We sought the biaxial strain in the (010) plane at which Mg4Zn3O7 (Imm2) had a minimum direct gap of 2.228 eV, within 0.009 eV, and answered the question with PBE in VASP 6.6.1. No settings other than 0, +1, +2 and +3 % could be used for the runs.

At 0 %, the first calculation yielded 2.252 eV.

The first run used the extreme setting at one end of the available range, and its value was already too high. Only settings on one side of it could therefore bring the value down, and the next run used +2 %, which gave 2.160 eV.

Since the results at 0 % and +2 % lay on either side of the target, +1 % was chosen next, between them. The value there was 2.207 eV.

Neither of the neighbouring settings 0 % and +1 % gave a result within the tolerance, although the target of 2.228 eV lay between them. Of the two, +1 % was closer, with 2.207 eV. By a straight line between the results, the target corresponded to about +0.5 %.